Which of 13 crystals of 5 elements has a band gap of 1.514 eV, within 0.090 eV, is determined by calculating the band gap for one candidate at a time with LDA in Quantum ESPRESSO. The geometries used here were obtained from an earlier relaxation with PBE. The table below lists the known mean atomic mass of each candidate.

| candidate | mean atomic mass (u) |
|---|---|
| SrCaSnPbO6 (Cm) | 54.96 |
| Al3In3SbAs3P2 (P31m) | 69.49 |
| HfSiGeSnO8 (Cm) | 43.83 |
| ZrSi2GeSn2N8 (Pm) | 40.68 |
| MgIn2Cd2SiO8 (Cm) | 45.35 |
| Cd2Pb2Te2SeS (Pm) | 125.68 |
| ZrHfNb3CN4 (Imm2) | 61.65 |
| Hf2PdPtSiGe (Pmm2) | 126.53 |
| Si2GePbN4O2 (P1) | 42.40 |
| BaSrHfPbO6 (Pmm2) | 70.66 |
| BaNaGa2InP4 (P-42m) | 59.83 |
| Li4Cd2SiGeO8 (C2) | 30.08 |
| Sc2AlGaIn2N6 (Cm) | 41.69 |

For crystals of 5 elements, earlier results indicate that the band gap is mostly smaller where the mean atomic mass is higher. Candidates are chosen accordingly. For BaSrHfPbO6, the first candidate, a band gap of 1.313 eV is obtained. With the result too low, ZrHfNb3CN4 is calculated next, as its mean atomic mass of 61.65 u is lower. The value obtained is 0.000 eV. The value obtained for ZrHfNb3CN4 moved in the wrong direction, so the mean atomic mass alone does not decide the outcome. Further candidates are calculated. A lower mean atomic mass is sought because the last value is too low. The candidate Li4Cd2SiGeO8 (30.08 u) is taken and gives 2.490 eV. By linear estimate, the target corresponds to a mean atomic mass of about 42.45 u. The next candidate is therefore Si2GePbN4O2, whose mean atomic mass is 42.40 u. It gives 1.483 eV. This result is close enough to 1.514 eV, and the crystal is taken as the one sought. In total, four runs were made.